The task is to find the biaxial strain in the (0001) plane that brings the strain normal to the plane of GeSnSeS (R3m) to -1.62 %, within 0.20 %. Each run is a calculation with PBEsol in the unnamed plane-wave code. The choice of setting is limited. A run can be made at -2, -1, +1 and +2 % only.

The search starts at -2 %, which gives 2.47 %. So far the result is too high. It is known that a crystal that is stretched in a plane usually gets thinner across it. The search therefore moves to +1 %. The value there is -1.11 %. Progress was made, but not enough. Moving further, to +2 %, we obtain -2.22 %. Neither +1 % nor +2 % gives a result within the tolerance, although the target of -1.62 % lies between them. No other setting lies in between. The closest result is -1.11 %, from +1 %. A straight line between the two points meets the target near +1.5 %.